**Which of the crystals of space group R-3m reaches a given volume per atom**

The runs below search 11 crystals of space group R-3m for one whose volume per atom is 13.2 Å³, allowing 0.5 Å³ either way. Each run covers one candidate and uses PBE+U in SIESTA 5.4.2.

Below, the candidates are listed with their mean atomic mass, which did not need to be calculated for the search.

| candidate | mean atomic mass (u) |
|---|---|
| CoAgO2 | 49.7 |
| NiO | 37.3 |
| LaCuO2 | 58.6 |
| LiCoO2 | 24.5 |
| NaGaO2 | 31.2 |
| InCuO2 | 52.6 |
| CuAg3O2 | 69.9 |
| YCuO2 | 46.1 |
| Sr2CuBrO2 | 58.4 |
| CdNiO2 | 50.8 |
| Ba2CuBrO2 | 75.0 |

For crystals of space group R-3m, the mean atomic mass and the volume per atom have mostly risen together in earlier results. Those with a higher mean atomic mass tend to have a larger volume per atom, and this guides the choice.

First, InCuO2 is calculated. Its volume per atom is 14.5 Å³. The last result is too high, so a crystal with a lower mean atomic mass is next: CoAgO2, whose mean atomic mass is 49.7 u. It gives 10.7 Å³. The last result is too low, so a crystal with a higher mean atomic mass is next: CdNiO2, whose mean atomic mass is 50.8 u. It gives 11.5 Å³. This search did not find a matching crystal in three runs. Its results, read together with the search rule, place the wanted mean atomic mass between 50.8 u and 52.6 u. No untried candidate has a mean atomic mass within those bounds. The closest value obtained was 14.5 Å³, for InCuO2.